Calculations with PBEsol in VASP determine the share of N replaced by P at which the density of Ge3Sn3N8 (P-6) comes to 3.83 g/cm³, within 0.01 g/cm³. Calculations are available only at 0, 25, 62.5, 87.5 and 100 %.

At 62.5 %, the first result is 4.67 g/cm³. The value is too high. With only one run, the direction is unknown, so 25 % is tried next and gives 4.91 g/cm³. The change went the wrong way. At 87.5 %, on the other side, the result is 3.82 g/cm³. This meets the target within the tolerance, and no further runs are needed.